## Reaching a target uniaxial stress in NbW6 (Fmmm) by adjusting the strain along [001] under uniaxial stress

Using PET-OMat-S in UPET, we look for the strain along [001] under uniaxial stress that brings the uniaxial stress of NbW6 (Fmmm) to -3.1 GPa, with a tolerance of 0.3 GPa. The available settings are limited to -1, -0.5, +0.5 and +1 %.

We start at -0.5 % and get -1.6 GPa. Our current value is too high, and more stretching needs more tensile stress. The search therefore moves to -1 %, which gives -3.1 GPa. That is within the tolerance, so the search ends here.